The aim is to identify, among 10 crystals of space group Fm-3m, a crystal whose Young's modulus is 236.2 GPa within 7.0 GPa. Calculations with SevenNet-l3i5 in SevenNet 0.13.0 are performed on one candidate at a time.

For each candidate the formation energy is known from prior calculations, as set out below.

| candidate | formation energy (eV/atom) |
|---|---|
| Ca3Ga | -0.147 |
| Ba2HfTiO6 | -3.229 |
| Ba2TiRuO6 | -2.422 |
| K2NbBiO6 | -1.754 |
| CaSn2PbO6 | -1.702 |
| Ca2NbAlO6 | -2.901 |
| Y6Al2C | -0.372 |
| Sr2HfPbO6 | -2.497 |
| Ti2GeSnO6 | -2.055 |
| Ba2ScSnO6 | -2.539 |

Prior results for crystals of space group Fm-3m suggest that the Young's modulus is mostly lower where the formation energy is higher, and the search makes use of this relation. For Ba2TiRuO6, the first candidate, the Young's modulus is found to be 215.3 GPa. The value lies below the target. The next candidate is therefore Ba2ScSnO6, with a lower formation energy of -2.539 eV/atom, and its calculation yields 170.7 GPa. Against the expectation from the rule of thumb, Ba2ScSnO6 gives a value further from the target. The formation energy is therefore not the sole factor, and the search proceeds. As the result is too low, Ba2HfTiO6 is chosen next, its formation energy of -3.229 eV/atom being lower. It produces 238.3 GPa. This crystal is therefore the one sought, and the search concludes.